# TiTaC2 (P4/mmm): the pressure that gives a chosen lattice parameter c

For TiTaC2 (P4/mmm), the pressure is sought at which the lattice parameter c equals 4.322 Å to within 0.003 Å. The runs use PBEsol in SIESTA. Calculations can be done at 0, 5, 10 and 15 GPa and at no other setting.

The search begins at 0 GPa, with a result of 4.368 Å.

It is known that pressure usually shortens the lattice parameters. With the current value too high, the search continues at 5 GPa, which yields 4.344 Å.

A linear estimate from the last two runs puts the target at about 9.6 GPa. The nearest available setting, 10 GPa, gives 4.322 Å.

This agrees with 4.322 Å to within the tolerance, and the search is complete.